Mean nearest-neighbour distance of FeTeSe (Pmn2_1) as a function of strain along [010] under uniaxial stress

This section searches for the strain along [010] under uniaxial stress that gives FeTeSe (Pmn2_1) a mean nearest-neighbour distance of 2.415 Å, with a tolerance of 0.001 Å. All runs use PBEsol, as implemented in VASP. Calculations are available only at -1.5, -0.75, 0, +0.75 and +1.5 %.

We start at 0 %, which gives 2.410 Å.

Given that stretching a crystal usually moves its atoms apart and that the present value is too low, the next run uses +0.75 %. Its result is 2.412 Å.

The last two runs, joined by a straight line, point to about +1.88 %. At +1.5 %, the nearest available setting, the result is 2.415 Å.

With this result inside the tolerance, the search is complete after three runs.

Below, the runs described in this section are listed in the order of execution.

| strain (%) | mean nearest-neighbour distance (Å) |
|---|---|
| 0 | 2.410 |
| 0.75 | 2.412 |
| 1.5 | 2.415 |